## Finding the strain along [0001] under uniaxial stress that gives WN (WC type) a chosen volume per atom

At which strain along [0001] under uniaxial stress does the volume per atom of WN (WC type) come to 10.55 Å³? The tolerance is 0.01 Å³. To answer this, I ran r2SCAN-L calculations in VASP 6.6.1. Runs are possible only at the following settings: 0, +1.5, +3 and +4.5 %.

A first run is made at 0 %. It gives 10.35 Å³. So far the result is too low. Since stretching a crystal usually gives it more volume, the next setting should be +1.5 %. The run with +1.5 % gives 10.41 Å³. I drew a straight line through the last two results. It meets the target at about +5.0 %. The nearest setting is +4.5 %, which gives 10.55 Å³. This value is close enough to 10.55 Å³. No further runs are needed.